Out of 9 films that contain titanium, we want the one with a density of states near the Fermi level of 1.28 states/eV per atom, within 0.03 states/eV per atom. Candidates are calculated in turn with LDA, using VASP.

For each candidate, the mean nearest-neighbour distance is already known from earlier calculations, as listed here.

```
candidate       crystal structure                     film  mean nearest-neighbour distance (Å)
Ti3AlCu2(010)                Pmmn                    8.3 Å                                 2.52
TiN(110)                rock salt                    7.4 Å                                 2.00
Zr2Ti3Si5(010)                  –  10 Å, Zr at the surface                                 2.61
Ti2Ag(001)                 I4/mmm                   17.9 Å                                 2.78
Hf2Ti3Si5(010)                  –  10 Å, Hf at the surface                                 2.61
TiGe2(001)                   Fddd                   10.9 Å                                 2.60
Ti2IrRu(110)                    –   9 Å, Ir at the surface                                 2.57
TiTaW2(010)                  Cmm2                    6.8 Å                                 2.68
TiTaNbMo3(010)               Cmm2                    6.8 Å                                 2.67
```

We can use what is known for films that contain titanium. In earlier results, those with a larger mean nearest-neighbour distance mostly had a higher density of states near the Fermi level, so that is how we pick.

1. First up is TiN(110), which gives 0.51 states/eV per atom.
2. The result falls short, so we pick Ti3AlCu2(010), whose mean nearest-neighbour distance is larger at 2.52 Å. We get 1.01 states/eV per atom.
3. Below the target, so a larger mean nearest-neighbour distance is next: TiTaW2(010) with 2.68 Å. Result: 1.23 states/eV per atom.
4. Too low, which points to a larger mean nearest-neighbour distance. Ti2Ag(001), at 2.78 Å, gives 1.29 states/eV per atom.

This is the crystal we were after, found after four runs.